Searching zinc-doped crystals for a given substitution energy

Here the search is over 10 zinc-doped crystals for a substitution energy of 1.1 eV, allowing 0.1 eV. The calculations are done one at a time with MACE-MPA-0 in MACE. Here is the distance to the site's neighbours for each candidate, taken from earlier calculations:

```
candidate   crystal structure                                                                defect  mean distance to neighbours (Å)
NaScO2                   R-3m  Zn-doped, +4.5% biaxial strain in the (0001) plane, cell of 28 atoms                           2.3972
Hg2TeSe                  P3m1                                            Zn-doped, cell of 36 atoms                           2.6411
Pd2Si                   P-62m                                            Zn-doped, cell of 27 atoms                           2.5645
NiCuPd4Sn2               Pmmm                                            Zn-doped, cell of 32 atoms                           2.7915
NaAu2             cubic Laves                                            Zn-doped, cell of 24 atoms                           2.6747
Al3Pt2                  P-3m1                                            Zn-doped, cell of 45 atoms                           2.8215
GaPt6Bi                P4/mmm                                            Zn-doped, cell of 32 atoms                           2.7905
Al5Ga3As8                P3m1                                            Zn-doped, cell of 48 atoms                           2.4791
LiNbO3                    R3c                                            Zn-doped, cell of 40 atoms                           2.0638
KNa2BN2                I4/mmm                                            Zn-doped, cell of 30 atoms                           2.1506
```

Earlier results for zinc-doped crystals suggest that a larger distance to the site's neighbours usually goes with a lower substitution energy, and we use that to guide the choice.

1. First up is Zn-doped LiNbO3, and its substitution energy is 10.1 eV.
2. This is too high. Going to a larger distance to the site's neighbours leads to Zn-doped Al3Pt2, at 2.8215 Å, which gives 0.9 eV.
3. Drawing a straight line through the last two points, the target corresponds to a distance to the site's neighbours near 2.8050 Å. The nearest remaining crystal is Zn-doped NiCuPd4Sn2 (2.7915 Å), which gives 0.0 eV.
4. The rule of thumb fails for Zn-doped NiCuPd4Sn2, whose result is further off. The distance to the site's neighbours is only part of the picture, so the search continues. Since the result is too low, I moved to a crystal with a smaller distance to the site's neighbours, namely Zn-doped NaAu2 (2.6747 Å), which gives 0.0 eV.
5. Since the result is too low, I moved to a crystal with a smaller distance to the site's neighbours, namely Zn-doped Pd2Si (2.5645 Å), which gives 1.1 eV.

That is within tolerance, so this crystal is the answer to the search.